To determine the pressure at which KPb2PCl2 (P-6m2) attains a volume per atom of 25.28 Å³, within 0.20 Å³, a series of PET-MAD-S 1.6 calculations was carried out in UPET. Calculations are available only at 0, 2, 4, 6 and 8 GPa, so the search is confined to these settings.

At 0 GPa, the initial run yields 28.95 Å³.

Because pressure lowers the volume per atom, a result that is too high points to the side of the range where 4 GPa lies, and the run at that setting gave 26.21 Å³.

From the last two runs, a linear estimate puts the target at roughly 5.4 GPa. The closest setting that can be used is 6 GPa, where the value is 25.23 Å³.

This lies within the tolerance, and the search ended there.